**Finding a target density within crystals of three elements**

Using LDA in CP2K, we calculate the density of 8 crystals of three elements one by one until a value of 8.48 g/cm³, within 0.20 g/cm³, is found. The table below lists the known mean atomic mass of every candidate.

| candidate | mean atomic mass (u) |
|---|---|
| NiCu2Ag (P2) | 73.4 |
| Ti5C2N3 (R-3m) | 30.5 |
| Ca4Sb2O (I4/mmm) | 60.0 |
| Al3Co2Ag (P2/m) | 51.1 |
| Pb2SeS (Pmmn) | 131.4 |
| Sc2AlN3 (C2/m) | 26.5 |
| ZnCd3Te4 (Cm) | 114.1 |
| HgSnF6 (P4/mmm) | 54.2 |

Earlier results for crystals of three elements show a tendency for the density to be higher when the mean atomic mass is higher. This is used to guide the selection.

We start with Ca4Sb2O, which gives 4.14 g/cm³. Since the result is too low, the next candidate should have a higher mean atomic mass. We choose Pb2SeS, with 131.4 u, and obtain 8.48 g/cm³. This crystal is therefore the one that was sought, and the search ends after two runs.